### Shear strain ε_xz as a route to a target energy above the undeformed crystal in WC (P-6m2)

The question is at which shear strain ε_xz the energy above the undeformed crystal of WC (P-6m2) reaches 5.5 meV/atom, within 0.8 meV/atom. Calculations with LDA in the unnamed plane-wave code answer it. Calculations are available only at +0.29, +0.57, +0.86, +1.14, +1.43, +1.71 and +2 %, so the answer must be chosen from these settings.

In the first run, at +0.29 %, the value obtained is 0.4 meV/atom. The value so far is too low. Since the energy rises as the crystal is deformed further, the next run uses +0.86 %, which gives 3.1 meV/atom.

Moving on in the same direction to +1.14 % gives 5.4 meV/atom, since the previous step had not gone far enough. The target of 5.5 meV/atom is thereby reached within the tolerance, after three runs in total.